Question: at which share of Y replaced by Al does the lattice parameter b of Y3InN4 (Pmmm) reach 4.859 Å, within 0.030 Å? The answer is obtained from r2SCAN calculations in VASP 6.6.1. Calculations are available only at 0, 33.3, 66.7 and 100 %.

An initial calculation at 33.3 % gives 4.788 Å. The result lies below the target. To find out which way the value moves, a run at 0 % is made, giving 4.867 Å. This meets the target within the tolerance. No further runs were made.